### Which of the crystals that contain potassium came closest to the wanted effective hole mass

Which of 9 crystals that contain potassium had an effective hole mass of 1.50 mₑ, within 0.03 mₑ? To find out, we calculated the effective hole mass of one candidate at a time, using r2SCAN in VASP 6.6.1.

Before starting, we collected the minimum direct gap of every candidate from earlier calculations, as shown in the following table.

| candidate | structure | minimum direct gap (eV) |
|---|---|---|
| KYTi2O6 | Amm2 | 3.12 |
| KInTe2 | I4/mcm | 1.56 |
| K6SbPTe8 | Amm2 | 0.55 |
| KGeAsO | R3m | 1.08 |
| K6NbVSe8 | R3 | 1.58 |
| KIrS2 | P-3m1 | 1.68 |
| KNaI2 | R-3m | 4.45 |
| KIn3Sb2Te2 | P-4m2 | 0.44 |
| KBe2BBr2O3 | R32 | 5.51 |

Our choice was guided by earlier results for crystals that contain potassium. In those, a larger minimum direct gap had mostly come with a larger effective hole mass.

Our first calculation was for KIrS2, which gave 0.96 mₑ.

The result was below the target. We therefore picked KNaI2, with a larger minimum direct gap of 4.45 eV, and got 1.00 mₑ.

We were below the target. Following the rule of thumb, we tried KBe2BBr2O3, whose minimum direct gap of 5.51 eV is larger. The result was 1.57 mₑ.

The results and the rule behind the search told us that the wanted crystal should have a minimum direct gap between 4.45 eV and 5.51 eV. Since no candidate we had not yet tried lay in that range, we stopped there. Of the crystals we computed, KBe2BBr2O3 came closest, with a value of 1.57 mₑ.